### SiO2 (Fd-3m): setting the volume per atom by changing the share of Si replaced by Sn

At which share of Si replaced by Sn does the volume per atom of SiO2 (Fd-3m) reach 17.370 Å³, within 0.600 Å³? Calculations with PBEsol in VASP answer this. Only the values 0, 25, 50, 75 and 100 % can be sampled in the calculations.

The search begins at 100 %, which gives 28.828 Å³. Run one used the outermost setting, and the value came out too high. The remaining settings are all on one side. The search moved to 50 %. This run gave 22.410 Å³.

The last two runs, joined by a straight line, point to about 11 %. At 0 %, the nearest available setting, the result is 17.135 Å³. The result is within the tolerance, so the search stops. In total we made three runs.

The runs are collected in the table that follows, in the order they were carried out.

<table>
<tr><th>share replaced (%)</th><th>volume per atom (Å³)</th></tr>
<tr><td>100</td><td>28.828</td></tr>
<tr><td>50</td><td>22.410</td></tr>
<tr><td>0</td><td>17.135</td></tr>
</table>